Finding the thickness of a hydrogen-capped film with (110) faces that gives SiC (zinc blende) its target minimum direct gap

We want the thickness of a hydrogen-capped film with (110) faces at which the minimum direct gap of SiC (zinc blende) comes to 3.26 eV, give or take 0.04 eV. Calculations with GLLB-SC in GPAW 26.7.0 should tell us. The geometries were taken as relaxed with PBE, a different method from the one used for these results. The choice is restricted to the settings we can actually run, which are 6.2, 7.7, 9.3 and 10.8 Å.

Our first run is at 7.7 Å. It comes out at 3.67 eV.
Since the result is too high and a single run gives no direction, we add a run at 10.8 Å, which gives 3.26 eV.
The search ends here, since this is within the tolerance. Total: two runs.